The search covers 13 crystals of two elements. Target: a density of 9.0 g/cm³, within 0.3 g/cm³. Each run is one PET-OMat-S calculation in UPET for one candidate.

For every candidate, we already know the mean atomic mass:

```
candidate,structure,mean atomic mass (u)
NbCo,CsCl type,75.92
PtSb4,Ccce,136.42
CoCu,WC type,61.24
SiC2,P3m1,17.37
Nb3Pb,Pm-3n,121.48
Au3Pb,Fm-3m,199.53
LaBr3,P6_3/m,94.66
MnCu3,Cmmm,61.39
SiGe,P2/c,50.36
SiSn,Pmma,73.40
Na3P,P6_3/mmc,24.99
Co2Pd,P-3m1,74.76
CoSi,rock salt,43.51
```

Among crystals of two elements, earlier results link mean atomic mass and density: those with a higher mean atomic mass mostly have a higher density. This helps us pick. For LaBr3, the first candidate, the density is 4.9 g/cm³. Since the result is too low, we choose a crystal with a higher mean atomic mass. This is PtSb4, at 136.42 u. Its result is 8.8 g/cm³. This is the crystal we wanted. It took two runs.